At which biaxial strain in the (0001) plane does the mean nearest-neighbour distance of HfN (NiAs type) come to 2.266 Å, to within 0.002 Å? Calculations with PBE in CP2K 2026.2 are used to find out. Permitted settings for the runs: -3, -2, -1 and 0 %.

Run 1 at −2 % gives 2.243 Å. Given that the present value is too low and that stretching a crystal usually moves its atoms apart, the appropriate next setting is 0 %. It gives 2.265 Å. This meets the target of 2.266 Å within the tolerance, and the search stops here.